The task is to find, among 8 crystals that contain barium, a crystal whose elastic constant C11 is 301.6 GPa within 10.0 GPa. I run r2SCAN in the unnamed code for one candidate after another.

From earlier calculations I already know the formation energy of every candidate:

| candidate | structure | formation energy (eV/atom) |
|---|---|---|
| Ba2LiReO6 | Fm-3m | -2.59 |
| BaLaZr2O6 | Fm-3m | -3.46 |
| Ba3ZrHf2O9 | P4/mmm | -3.64 |
| BaSrSbCl | P4/mmm | -1.86 |
| BaAlSi | P-6m2 | -0.47 |
| Ba3P | P6_3/mcm | -0.72 |
| Ba3C | P6_3/mcm | 0.24 |
| Ba2SrRuO6 | R-3 | -2.35 |

Among crystals that contain barium, earlier results show that a higher formation energy mostly comes with a lower elastic constant C11. So I use the formation energy to decide which candidate to try.

For Ba3C, the first candidate, I get an elastic constant C11 of 13.7 GPa. Since the value is too low, I move to Ba2LiReO6, whose formation energy is lower at -2.59 eV/atom. The result is 133.0 GPa. This is too low, so I take a crystal with a lower formation energy next: Ba3ZrHf2O9, whose formation energy is -3.64 eV/atom. It gives 333.2 GPa. I draw a straight line through the last two points and read off a formation energy of about -3.47 eV/atom. Among those left, BaLaZr2O6 (-3.46 eV/atom) is nearest, and I get 322.1 GPa. After four runs, I have not found the crystal I am looking for. The results so far and the rule that guided the search put its formation energy between -3.46 eV/atom and -2.59 eV/atom, but none of the candidates I have not yet tried falls in that range. The closest result was for BaLaZr2O6, at 322.1 GPa.